The task is to find, among 11 crystals of space group P2/m, a crystal whose minimum direct gap is 1.360 eV, with a tolerance of 0.070 eV. Each candidate is calculated in turn using PBE in Quantum ESPRESSO 7.5.

Previous calculations provide the formation energy of each candidate, and the table below gathers them together.

<table>
<tr><th>candidate</th><th>formation energy (eV/atom)</th></tr>
<tr><td>Pb4Te2SeS</td><td>-0.472</td></tr>
<tr><td>YSc2AlN4</td><td>-1.510</td></tr>
<tr><td>LaSc2AlN4</td><td>-1.244</td></tr>
<tr><td>ScGaSnO5</td><td>-2.292</td></tr>
<tr><td>MgCdB4C4</td><td>0.039</td></tr>
<tr><td>ZrHf3O8</td><td>-3.438</td></tr>
<tr><td>Sc2GaInN4</td><td>-0.819</td></tr>
<tr><td>ScAlCu2O4</td><td>-2.156</td></tr>
<tr><td>ZrSi3O8</td><td>-2.638</td></tr>
<tr><td>ScGaCu2O4</td><td>-1.802</td></tr>
<tr><td>Sc2InBN4</td><td>-0.825</td></tr>
</table>

For crystals of space group P2/m, previous results indicate that the minimum direct gap is mostly smaller where the formation energy is higher. The search makes use of this when choosing the next crystal. The search begins with YSc2AlN4, for which the calculation gives 0.330 eV. Since the value falls short of the target, the next candidate should have a lower formation energy. This is ZrSi3O8, at -2.638 eV/atom, which yields 1.335 eV. This crystal is therefore the one we were looking for, and no further candidates need checking.